The search looks among 9 crystals of space group I-4m2 that contain arsenic for one with a Debye temperature of 336.66 K, to within 6.00 K. Candidates are calculated one after the other with PET-OMat-S in UPET. The candidates and their known mean atomic mass are as follows:

| candidate | mean atomic mass (u) |
|---|---|
| In2BSb2As | 93.15 |
| In3As2N | 84.72 |
| Al2AgAsSe2 | 65.78 |
| Ga3SbAs2 | 80.13 |
| AlGa2AsP2 | 50.55 |
| Al3SbAs2 | 58.76 |
| AlGa2As2N | 55.05 |
| In5As4N | 88.78 |
| In3AsP2 | 80.22 |

Earlier results for crystals of space group I-4m2 that contain arsenic show that those with a higher mean atomic mass mostly have a lower Debye temperature. This guides the choice of the next candidate.

The calculation for AlGa2AsP2, the first candidate, gives 402.91 K. The result is above the target. The next candidate, Al2AgAsSe2, has a higher mean atomic mass of 65.78 u and gives 263.74 K. On a straight line through the two latest results, the target corresponds to a mean atomic mass near 57.80 u. Next is Al3SbAs2, the closest of those left at 58.76 u. It gives 336.90 K. Since the value is within the tolerance, this crystal is the answer, and no further crystals need to be checked.